## A target elastic constant C11 among crystals of space group Fm-3m

Which of 8 crystals of space group Fm-3m has an elastic constant C11 of 68.16 GPa, within 10.00 GPa? We calculate the elastic constant C11 for one candidate at a time, using MACE-MPA-0 in MACE.

The volume per atom of each candidate has been calculated before. These results are collected below.

| candidate | volume per atom (Å³) |
|---|---|
| Ba2GaOsO6 | 13.367 |
| PrMg3 | 25.412 |
| NaGa3 | 20.422 |
| Ba2TiSnO6 | 13.767 |
| NaTa2BiO6 | 13.086 |
| Ba2AlOsO6 | 12.781 |
| Ba2InOsO6 | 14.550 |
| K2TaRuO6 | 12.668 |

Among crystals of space group Fm-3m, a larger volume per atom has mostly gone with a lower elastic constant C11 in earlier results. This helps us decide which candidate to try.

Our first calculation is for NaTa2BiO6. The elastic constant C11 is 358.89 GPa.

Too high. To bring the value down, we move to a larger volume per atom. The next candidate is PrMg3 with 25.412 Å³, and it gives 61.22 GPa.

This crystal meets the target of 68.16 GPa. The search took two runs.